# Crystals that contain cadmium: locating a target effective electron mass

Problem: find one of 11 crystals that contain cadmium with an effective electron mass of 0.86 mₑ, allowing 0.01 mₑ. Calculations use PBEsol in GPAW 26.7.0, one candidate at a time. From earlier calculations, the candidates have the following minimum direct gap:

| candidate | structure | minimum direct gap (eV) |
|---|---|---|
| Al3InCd2O8 | Cm | 1.3 |
| CdAg2SiSe2S2 | C2 | 0.7 |
| AlCdPS | R3m | 1.8 |
| KCdCClO3 | P-6m2 | 1.5 |
| ZrCdN2 | R-3m | 2.2 |
| Zn2Cd2TeSe3 | Pm | 0.7 |
| ZnCd2Te3 | Cmc2_1 | 0.8 |
| Mg2Cd3Te3Se2 | Cm | 1.1 |
| Zn2CdHgTe4 | Cm | 0.5 |
| Mg3CdO4 | Pm | 1.7 |
| Cd3Cu2P10 | R3m | 1.0 |

In earlier results for crystals that contain cadmium, crystals with a larger minimum direct gap mostly have a larger effective electron mass. This rule, which applies to crystals that contain cadmium, directs the search.

1. For Zn2Cd2TeSe3, the first candidate, the calculation gives 0.07 mₑ.
2. This is too low, so a crystal with a larger minimum direct gap is tried next: AlCdPS, whose minimum direct gap is 1.8 eV. It gives 0.17 mₑ.
3. The result is below target, so a larger minimum direct gap is called for. ZrCdN2 has 2.2 eV and comes out at 0.86 mₑ.

This crystal is the one sought, and the search ends.